# Screening point defects in crystals that contain tin for a target maximum gap near the Fermi level

We sought, among 9 point defects in crystals that contain tin, a crystal with a maximum gap near the Fermi level of 1.91 eV to within 0.06 eV. Candidates were calculated one after another with r2SCAN using the unnamed plane-wave code. The following table gives the distance to the site's neighbours of the candidates, taken from earlier calculations.

```
candidate,crystal structure,defect,mean distance to neighbours (Å)
ZnAg2SnS4,Pmn2_1,"Sb-doped, cell of 32 atoms",2.71
SnC,P6_3mc,4.17% Ga,2.09
ScAuSn,half-Heusler,12.5% Y,2.87
MgCdSn2O6,R3,"V-doped, cell of 40 atoms",1.97
Cu2ZnSnS4,I-42m,20% Hf,2.41
SnO2,Pbcn,25% Mn,1.92
BaSnO3,cubic perovskite,"Ga-doped, cell of 40 atoms",2.04
CdSnO3,R-3,"Sb-doped, cell of 40 atoms",2.02
SiSn,wurtzite,"P-doped, cell of 36 atoms",2.63
```

Among point defects in crystals that contain tin, a larger distance to the site's neighbours has mostly been found together with a smaller maximum gap near the Fermi level in earlier results, and the selection of candidates was guided accordingly.

1. We began with SnC with 4.17% Ga, for which the maximum gap near the Fermi level is 1.02 eV.
2. Since the result is too low, SnO2 with 25% Mn, whose distance to the site's neighbours is smaller at 1.92 Å, was calculated next, giving 1.93 eV.

This agrees with the target of 1.91 eV within the tolerance, so this crystal is the one sought, identified after two runs.